We want to find the biaxial strain in the (110) plane at which HfN (rock salt) has a density of 14.33 g/cm³, to within 0.04 g/cm³. The calculations use PBE in CP2K 2026.2. Keep in mind that the runs are limited to -3.6, -2.4, -1.2 and 0 %.

Starting at 0 %, we obtain 13.80 g/cm³. The current value is too low. From physics, stretching a crystal usually lowers its density, so the search moves on to -1.2 %. The result is 14.01 g/cm³.

Closer, but short of the target, so the next run is at -2.4 %, a bit further. Result: 14.23 g/cm³. The direction was right, but we are not there yet. At -3.6 %, further on, we get 14.45 g/cm³. So the search ends without a match. Between -3.6 % and -2.4 % the result crosses 14.33 g/cm³, yet both results miss the tolerance. We report -2.4 %, which gives 14.23 g/cm³, as the closest. A linear estimate puts the target at about -2.9 %.